The strain along [111] under uniaxial stress is sought at which SiO2 (Fd-3m) has a band gap of 7.660 eV (tolerance 0.020 eV). Runs are done with PBE0@PBE in GPAW 26.7.0. Structures used here come from an earlier relaxation with r2SCAN. Runs can only be made at the following settings: 0, +1.5, +3 and +4.5 %.

Run 1 at 0 %: 7.981 eV. Setting +1.5 % was chosen next. The first run, at the end of the available range, had given a value above the target, which leaves only settings on one side. The run with +1.5 % gives 7.899 eV. The value moved toward the target without reaching it. A run further on, at +3 %, yields 7.794 eV. By a linear estimate the target lies at about +4.9 %. The nearest setting, +4.5 %, is run next and gives 7.666 eV. The search ends here, since the result is close enough to the target. Total: four runs.

The runs described above are listed below in the order in which they were carried out.

```
strain (%)  band gap (eV)
0                   7.981
1.5                 7.899
3                   7.794
4.5                 7.666
```